### Screening crystals of three elements for a target effective hole mass

We search 12 crystals of three elements for an effective hole mass of 1.267 mₑ, within 0.060 mₑ, running r2SCAN in VASP 6.6.1 on a single candidate at each step. Earlier calculations provide the following values of the minimum direct gap for the candidates.

```
candidate,structure,minimum direct gap (eV)
Si3Ge3N8,Imm2,2.693
GaAl3As4,Cm,1.480
Cd4HgTe5,Imm2,0.762
In5BN6,R3,0.470
ScAuS2,R-3m,2.221
Zn4Te3Se,P-4m2,1.613
Zn6TeS5,P31m,2.313
In2H2C,I-4m2,1.324
Al2TeS2,I4_1md,3.265
LuVS4,I4_1/amd,0.929
La3AlO6,Cm,3.672
YTaS4,C2/c,1.013
```

Earlier results for crystals of three elements show that those with a larger minimum direct gap mostly have a larger effective hole mass. This guides the choice of the next candidate.

The search begins with Zn6TeS5. Its effective hole mass comes out at 0.445 mₑ. This is too low, so the next candidate has a larger minimum direct gap: Al2TeS2, at 3.265 eV. It gives 1.757 mₑ. A linear estimate from the last two results points to a minimum direct gap near 2.909 eV. The closest remaining candidate is Si3Ge3N8, at 2.693 eV, and it yields 0.764 mₑ. No untried candidate has minimum direct gap between 2.693 eV and 3.265 eV, which is where the results and the search rule place the wanted crystal. The search therefore ends here. The closest value comes from Al2TeS2, with 1.757 mₑ.